For Al2O3 (corundum), the band gap depends on the pressure. The aim is a band gap of 5.82 eV, within 0.02 eV. We calculate it with PBE in the unnamed plane-wave code. The choice of setting is limited. A run can be made at -2, -1, 0, 0.9, 2.1, 4.5, 9, 15, 22.5 and 30 GPa only.

The first run, at 0 GPa, gives 5.86 eV.
This is too high. One run does not show which way to go. A second run is therefore made at 0.9 GPa. It gives 5.91 eV.
The last two runs define a straight line. It meets the target at roughly -0.72 GPa. The closest setting available is -1 GPa, with a result of 5.81 eV.
This is within the tolerance. No further run is needed.